We look for the crystal among 11 crystals of 5 elements whose effective hole mass is 0.48 mₑ, within 0.07 mₑ, and calculate the effective hole mass of one candidate at a time with PBE in GPAW. Before these calculations, the crystal structures had been relaxed with PBEsol.

Earlier calculations supply the band gap for all candidates, and the table below lists them.

\begin{tabular}{lr}
\hline
candidate & band gap (eV) \\
\hline
SiGe2CN4O2 (P1) & 3.49 \\
CaScBiTe2Se2 (P2/m) & 0.57 \\
Mg3Zn2CdSe3S3 (P31m) & 1.83 \\
ZrHfTi2Pb4O12 (I4mm) & 2.31 \\
CsRbSI3Br3 (R3m) & 0.68 \\
Cs2CdSnBr5Cl (Amm2) & 0.53 \\
AlGa3Ag4Te4Se4 (C2) & 0.49 \\
ZrHfSiGeO8 (I-4m2) & 4.79 \\
NaLi2AgH8N4 (C2) & 2.33 \\
AlGaIn2SeS3 (Pm) & 1.22 \\
ScGe2BiTe4Se (Cm) & 0.60 \\
\hline
\end{tabular}

Earlier results indicate that, within crystals of 5 elements, the effective hole mass is mostly larger where the band gap is larger. This trend guides the selection. A calculation for SiGe2CN4O2, the first candidate, yields 1.55 mₑ. That is too high, so the next candidate has a smaller band gap: Mg3Zn2CdSe3S3, at 1.83 eV. It gives 0.36 mₑ. The last two results, joined by a straight line, reach the target at a band gap of about 2.00 eV. Next comes ZrHfTi2Pb4O12, the closest left at 2.31 eV, which gives 0.52 mₑ. The search therefore ends with this crystal, after three runs.